### Finding the biaxial strain in the (010) plane that gives Si3Ge3SnC (Cm) the wanted density

Goal: find the biaxial strain in the (010) plane that brings the density of Si3Ge3SnC (Cm) to 4.58 g/cm³ within 0.01 g/cm³, using PBEsol calculations in GPAW 26.7.0. Runs are available only at -1.5, -0.75, 0, +0.75 and +1.5 %.

My first setting was 0 %, which gives 4.62 g/cm³. Status: the value is too high. From physics, stretching a crystal usually lowers its density. I therefore ran +1.5 % next, which returned 4.54 g/cm³. The straight line through the last two results meets the target at about +0.75 %. At +0.75 %, the closest setting, the result is 4.58 g/cm³. This is close enough to the target of 4.58 g/cm³, and the search ends after three runs.